This search covers 8 crystals of space group R3m that contain phosphorus. The target is a band gap of 2.10 eV, within 0.07 eV. We run LAK in VASP 6.6.1 for one candidate at a time. Structure relaxation was a separate step. It used another method, PBE.

Each candidate has a known mean atomic mass. You find it in the following table.

| candidate | mean atomic mass (u) |
|---|---|
| Li2Zn2AsP | 42 |
| In7As3P4 | 82 |
| Ga2PN | 46 |
| Al3GaSb2P2 | 57 |
| PbSb2P2I2 | 109 |
| Al2SbP | 52 |
| Al7As3P4 | 38 |
| Al5In2As5P2 | 57 |

Among crystals of space group R3m that contain phosphorus, the band gap is mostly smaller where the mean atomic mass is higher. This is known from earlier results. We choose candidates with it in mind. The first candidate is Li2Zn2AsP. The calculation gives 1.87 eV. This is too low. So we pick a crystal with a lower mean atomic mass: Al7As3P4, with 38 u. It gives 2.10 eV. The search ends here, after two runs. This is the crystal we looked for.